The aim was a maximum zone-centre phonon frequency without LO shift of 580.93 cm⁻¹ for YSc2N3 (I4/mmm), within 1.00 cm⁻¹, by adjusting the biaxial strain in the (001) plane. All runs were rev-vdW-DF2 calculations in CP2K 2026.2. Bear in mind that the only settings available for runs are 0, +0.8, +1.6 and +2.4 %.

The first run, at 0 %, gave 578.00 cm⁻¹.

The opening run took the setting at one limit of the range and fell short. Every remaining candidate therefore lay on one side, and +1.6 % came next, giving 592.63 cm⁻¹.

The results at 0 % and +1.6 % bracket the target, so I went to +0.8 %, between them, and obtained 583.24 cm⁻¹.

None of the available settings gets within the tolerance. The target of 580.93 cm⁻¹ sits between the results for 0 % and +0.8 %, adjacent settings, and the better of them is +0.8 % with 583.24 cm⁻¹. A linear interpolation suggests the target would be reached at about +0.45 %.